## Finding the share of Se replaced by Te that gives BeSe (zinc blende) a chosen volume per atom

Below, the share of Se replaced by Te is varied for BeSe (zinc blende) until its volume per atom lies within 0.3 Å³ of 20.0 Å³. The calculations were done in GPAW with PBE. Calculations are available only at the following settings: 0, 16.7, 50, 83.3 and 100 %.

The first run, at 16.7 %, gives 18.3 Å³. Too low. Since one point says nothing about the direction, we make a second run at 50 %, which gives 20.0 Å³. This meets the target within the tolerance. In total the search took two runs.